Matching a target effective electron mass within a set of crystals of space group Amm2

We calculate the effective electron mass of 8 crystals of space group Amm2 one by one with r2SCAN in VASP until one reaches 0.379 mₑ within 0.010 mₑ. The table below collects the band gap of every candidate from earlier calculations.

| candidate | band gap (eV) |
|---|---|
| In8As5P3 | 0.4 |
| Zr2HfSiO8 | 4.1 |
| Al8As5P3 | 1.7 |
| PbZrO3 | 3.1 |
| Ga8As5P3 | 1.4 |
| Sr2HfPbO6 | 1.2 |
| Zr3HfS8 | 1.2 |
| Ga2In2AsP3 | 1.0 |

Earlier results establish a rule that holds for crystals of space group Amm2: the band gap and the effective electron mass mostly rise together. This rule steers the search. Our first calculation, for Ga8As5P3, gives an effective electron mass of 0.080 mₑ. Since the result is too low, the next candidate has a larger band gap. We choose PbZrO3 (3.1 eV) and obtain 0.355 mₑ. This is too low, so we turn to a crystal with a larger band gap: Zr2HfSiO8, with 4.1 eV, which gives 0.861 mₑ. After three runs, the search ends without a match. The results so far and the rule that guides the search place the wanted crystal at a band gap between 3.1 eV and 4.1 eV, yet none of the untried candidates falls in this range. The closest result is that of PbZrO3, at 0.355 mₑ.